# Selection of crystals of space group Pmmm by maximum zone-centre phonon frequency without LO shift

The search seeks, among 15 crystals of space group Pmmm, one with a maximum zone-centre phonon frequency without LO shift of 789 cm⁻¹ to within 20 cm⁻¹, calculating each candidate in turn with MACE-MPA-0 in MACE. For each candidate, the mean nearest-neighbour distance from earlier calculations is as follows.

```
candidate   mean nearest-neighbour distance (Å)
Fe3Ni5Pt4                                  2.60
TaInB4                                     2.03
Al7Pt                                      2.76
FeCoPdPt                                   2.68
HfIr2WO8                                   2.04
Ga2Co3Ag3                                  2.60
Zn3Cd3Te5S                                 2.86
BaCaZrHfO6                                 2.25
MnFeNiCu                                   2.57
Ba2Hf2SO5                                  2.29
Ag3Pt3Si2                                  2.70
CoPt3Si8                                   2.40
Na3InS2                                    2.71
TiNbAl2                                    2.78
NaMgHBr2                                   2.50
```

The choice is guided by earlier results for crystals of space group Pmmm, in which the maximum zone-centre phonon frequency without LO shift is mostly lower where the mean nearest-neighbour distance is larger. Calculation begins with CoPt3Si8, whose maximum zone-centre phonon frequency without LO shift is 343 cm⁻¹. To raise the result, TaInB4, with a smaller mean nearest-neighbour distance of 2.03 Å, is calculated next: 780 cm⁻¹. This meets the target of 789 cm⁻¹ within the tolerance, so the crystal is the one looked for.